For AlP (zinc blende) I look for the strain along [110] under uniaxial stress that brings the band gap to 2.29 eV, give or take 0.01 eV, using G0W0@PBE in ABINIT 10.8.3. The structures were relaxed beforehand with PBE, not with the method used here. I can only run the calculations at 0, +1.2, +2.4 and +3.6 %.

Run 1, at 0 %, gives 2.37 eV. The first run already sat at an end of the available settings and gave a value that is too high. Only one direction is left to try. I took +2.4 %, which gives 2.20 eV. Taking the last two points as a straight line puts the target at roughly +1.1 %, so I go to +1.2 %, the nearest setting. It gives 2.29 eV. That is inside the tolerance, and I need no further runs.